Target: a lattice parameter a of 5.194 Å for BaSnO2 (P2_1/c), within 0.007 Å. Parameter: share of Ba replaced by Sr. Method: PBEsol in VASP. Settings other than 0, 25, 50, 75 and 100 % cannot be run.

The search starts at 0 %, with a result of 5.217 Å. The first run used a setting at one end of the range, and its result was too high. Only settings on one side of it remain, so 25 % is run next. It gives 5.191 Å. This is within the tolerance, and the search ends. By interpolation between the calculated points, exactly 5.194 Å corresponds to roughly 22.1 %.